Tuning the surface energy of BaSi2 (CdI2 type) by thickness of a film with (11-20) faces

Calculations with PBE in PySCF 2.15.1 are used to find the thickness of a film with (11-20) faces at which the surface energy of BaSi2 (CdI2 type) comes to 0.406 J/m², to within 0.005 J/m². Calculations are available only at 6.1, 8.2, 10.2 and 12.2 Å.

A first calculation at 10.2 Å yields 0.417 J/m². The value is too high, and one run alone does not indicate the direction of change. A second run at 6.1 Å is therefore made, giving 0.518 J/m². Since the previous step took the result further from the target, a setting on the other side is tried next. At 12.2 Å, the result is 0.405 J/m². This satisfies the tolerance. The search therefore ends, having required three runs in total.